The lattice parameter b of Al2GaSb2As (Imm2) should come to 12.46 Å, within 0.02 Å. Calculations in VASP with r2SCAN show at which pressure this happens. Runs are possible only at 0, 1.5, 3, 4.5 and 6 GPa.

Starting at 3 GPa, the calculation returns 12.55 Å. Because pressure usually shortens the lattice parameters, a value that is too high calls for a step toward 6 GPa. That run yields 12.40 Å. The linear estimate from the last two runs is about 4.8 GPa. We run at 4.5 GPa, the closest available setting, and get 12.47 Å. This lies within the tolerance, so the search ends after three runs.